For LuB2 (P6/mmm), the volume per atom depends on the biaxial strain in the (0001) plane. Runs with PET-MAD-S 1.6 in UPET 0.3.1 find the biaxial strain in the (0001) plane that gives 10.77 Å³, within 0.01 Å³. Runs are possible only at -1.5, -1, -0.5 and 0 %.

The first run, at 0 %, gives 11.03 Å³. Result so far: too high. From physics, stretching a crystal usually gives it more volume. The search therefore continues with -1 %, which gives 10.85 Å³. The last two runs define a straight line. It meets the target near -1.44 %. The closest setting is -1.5 %, which gives 10.76 Å³. This is close enough. The search stops.